The volume per atom of Sn3N4 (P6_3/m) depends on the share of Sn replaced by Ge. We look for the setting that gives 12.5 Å³, within 0.2 Å³. Each run uses PBEsol in the unnamed code. Only a fixed set of settings is available: 0, 16.7, 66.7, 83.3 and 100 %.

Run one uses 83.3 % and yields 13.0 Å³. The result lies too high. A single run cannot show the trend. We test 66.7 % and get 13.7 Å³.

A straight line through the last two runs reaches the target at about 95 %. The nearest available setting is 100 %. It gives 12.4 Å³. We are within the tolerance now, and the search stops after three runs.